### Search over the strain along [010] under uniaxial stress for a specified mean nearest-neighbour distance in ZrHfTi2O8 (C222)

The aim here is to find the strain along [010] under uniaxial stress at which ZrHfTi2O8 (C222) has a mean nearest-neighbour distance of 1.9971 Å, within 0.0005 Å, using PET-OMat-S calculations in UPET. Runs are possible at -2, -1, 0, +1 and +2 % and at no other setting.

A first calculation at +2 % returns 2.0041 Å. Because stretching a crystal usually moves its atoms apart and the current value is too high, the workflow selects 0 % as the next setting. It returns 2.0005 Å. A linear estimate from the last two results puts the target at roughly -1.9 %, so the next run is at -2 %. It gives 1.9942 Å. A straight line through the last two runs reaches the target at about -1.1 %. The nearest available setting is -1 %, which gives 1.9971 Å. That is within the tolerance of the target value, and no further runs are needed.